The aim is to find the biaxial strain in the (100) plane at which the volume per atom of HfTaSe4 (P2/m) reaches 23.26 Å³, to within 0.09 Å³. This is answered with PBE+D3(BJ) calculations in VASP. Runs may be carried out at -2.4, -1.2, 0, +1.2 and +2.4 %, and at no other settings.

At +1.2 %, the starting point, the result is 22.81 Å³.

It is known that stretching a crystal usually gives it more volume. With the present value too low, the search therefore moves to +2.4 %, which returns 23.24 Å³.

The target is reached to within tolerance, and the search ends.